Calculations with SevenNet-l3i5 in SevenNet are used to find, among 9 crystals of space group I-4m2, a crystal whose volume per atom equals 18.6 Å³ to within 0.2 Å³. Only one candidate is calculated at a time. The table below summarizes the mean atomic mass of each candidate, which does not need to be calculated.

| candidate | mean atomic mass (u) |
|---|---|
| ZrHfNiSi2 | 76.9 |
| YSc2Ga2N5 | 38.8 |
| TiMoN | 52.6 |
| AlCuAu2 | 121.1 |
| ZrTiO4 | 33.8 |
| CuPtTeS | 104.6 |
| SrCoNiAs2 | 71.0 |
| Sc2Ga2SbN5 | 42.1 |
| AlGa4As4P | 63.7 |

In earlier results for crystals of space group I-4m2, the mean atomic mass and the volume per atom mostly increase together. This relation, limited to crystals of space group I-4m2, served as a guide in the search. For ZrTiO4, the first candidate, the volume per atom is calculated to be 13.3 Å³. As the value falls short of the target, a candidate with a higher mean atomic mass is chosen, namely ZrHfNiSi2 (76.9 u), which yields 16.9 Å³. From a linear estimate, a mean atomic mass of about 97.3 u is expected to give the target. The calculation is therefore performed for CuPtTeS (104.6 u), the closest remaining candidate, giving 18.7 Å³. This is within the tolerance of the target, 18.6 Å³, and this crystal is therefore identified as the one sought. The search ended after three runs.